Which strain along [100] under uniaxial stress brings the minimum direct gap of Si3Ge3N8 (Imm2) to 2.76 eV, give or take 0.02 eV? The calculations below, done with r2SCAN+D3(BJ) in VASP, settle it. Before these runs, all structures were relaxed with PBE. The available runs are at -4.5, -3, -1.5 and 0 %, and computing at any other setting was not possible.

A first run at -1.5 % yields 2.65 eV.

The result falls short, but one point can't tell which way to move. At 0 %, the second run gives 2.57 eV.

A straight line through the last two runs reaches the target at about -3.6 %. The nearest available setting is -3 %, which gives 2.76 eV.

Close enough: the result is within tolerance, and three runs were needed in total.

For reference, this table lists every run from the steps above, in order.

\begin{tabular}{lr}
\hline
strain (\%) & minimum direct gap (eV) \\
\hline
-1.5 & 2.65 \\
0 & 2.57 \\
-3 & 2.76 \\
\hline
\end{tabular}